This protocol describes a search for the pressure at which the lattice parameter b of PtSi (Pnma) equals 3.5424 Å within 0.0030 Å. All runs use r2SCAN in VASP 6.6.1. For this question, only the settings 0, 4, 8 and 12 GPa are open to us in the runs.

The starting point is 0 GPa, with a result of 3.6119 Å. Known from physics: pressure usually shortens the lattice parameters. With the current value too high, the search moves to 4 GPa and obtains 3.5874 Å.

The last two runs, joined by a straight line, point to roughly 11.3 GPa. At 12 GPa, the nearest setting available, the result is 3.5427 Å. With this, the target of 3.5424 Å is met within the tolerance, and the search stops.